## Biaxial strain in the (0001) plane as a control on the birefringence of TiPbBi2O6 (R3)

To determine the biaxial strain in the (0001) plane that gives TiPbBi2O6 (R3) a birefringence of -0.241 (within 0.002), I performed calculations with PBEsol in VASP. The available data are limited to the settings -1, 0, +1 and +2 %.

At -1 %, the starting point, the result is -0.203. I began at one end of the range of settings, and the result there was too high. All remaining candidates lie on the opposite side, so the second run uses +1 %. It gives -0.237. That step was in the right direction but too short. The next run, further on at +2 %, gives -0.241. That is close enough to -0.241, and the search is complete.